Which of 10 films that contain iron has a net spin moment per atom of 2.429 μB, within 0.060 μB? To answer this, the net spin moment per atom is calculated for one candidate at a time with r2SCAN in VASP.

For each candidate, the density of states near the Fermi level is known from earlier calculations and is given here.

```
candidate,crystal structure,film,DOS within 0.2 eV of the Fermi level (states/eV per atom)
Fe3Pt(311),Cu3Au type,5.5 Å,0.7
GaFe(110),CsCl type,6.1 Å,0.5
FePdTe2(11-20),P-3m1,8.0 Å,0.7
Fe6Co5Ni(010),Cmmm,17.8 Å,0.6
Al5Fe3(110),P4/mmm,4.1 Å,0.5
Sr2FeO3(001),Immm,12.4 Å,0.1
FeCo4Ni4(001),I4/mmm,6.9 Å,1.0
FeSn(10-11),P6/mmm,11.5 Å,0.5
LiFeO2(001),I4_1/amd,8.1 Å,0.2
GaFe3(311),Cu3Au type,6.5 Å,0.7
```

Guided by earlier results for films that contain iron, in which a higher density of states near the Fermi level mostly came with a larger net spin moment per atom, the search picks its candidates accordingly. As a starting point, Fe6Co5Ni(010) is calculated, giving a net spin moment per atom of 2.315 μB. This is too low, so a crystal with a higher density of states near the Fermi level comes next: Fe3Pt(311), whose density of states near the Fermi level is 0.7 states/eV per atom. It gives 2.439 μB. That crystal meets the target of 2.429 μB, and the search stops here.